Runs at different values of the pressure were performed with PBE+D3(BJ) in VASP 6.6.1 in order to bring the volume per atom of Nb3WSeS7 (P3m1) to 17.757 Å³, within 0.080 Å³. The settings accessible to the calculations are restricted to 0, 1.5, 3 and 6 GPa.

Starting at 1.5 GPa, the calculation yields 18.172 Å³.

It is known that pressure lowers the volume per atom. With the value so far too high, 3 GPa was therefore calculated next, giving 17.755 Å³.

The target value, 17.757 Å³, is thus reached within the tolerance, and the search was stopped.

An interpolation between the runs places the exact value of 17.757 Å³ at about 2.99 GPa.